Using the unnamed code with HSE06, candidates among 10 crystals of space group P-3m1 are calculated one by one until one has a maximum zone-centre phonon frequency without LO shift of 321 cm⁻¹, within 10 cm⁻¹. Known volume per atom values for the candidates, from earlier calculations:

| candidate | volume per atom (Å³) |
|---|---|
| Y3Mg2Al | 25.936 |
| Zr3C2 | 15.543 |
| Sr2MgS3 | 23.895 |
| Al3Pd2 | 15.879 |
| Y3Mg2Zn | 26.115 |
| Y2O3 | 13.450 |
| Ba2MgS3 | 27.169 |
| AlGa2Co2 | 13.199 |
| AlCo2Ge2 | 13.010 |
| In3Cu2 | 19.687 |

For crystals of space group P-3m1, earlier results link a larger volume per atom with a lower maximum zone-centre phonon frequency without LO shift in most cases. Candidates are picked with this in mind.

For Zr3C2, taken first, the maximum zone-centre phonon frequency without LO shift is 579 cm⁻¹.

Since the value is too high, a crystal with a larger volume per atom is chosen next. This is Ba2MgS3, with 27.169 Å³, and it gives 296 cm⁻¹.

On a linear estimate, the required volume per atom is about 26.142 Å³. The nearest remaining crystal, Y3Mg2Zn with 26.115 Å³, gives 236 cm⁻¹.

The rule of thumb fails for Y3Mg2Zn: its result lies further off. The volume per atom is only a rough guide. To bring the value up, Sr2MgS3 is chosen (volume per atom 23.895 Å³, smaller). Result: 317 cm⁻¹.

It meets the target of 321 cm⁻¹. This is the crystal sought.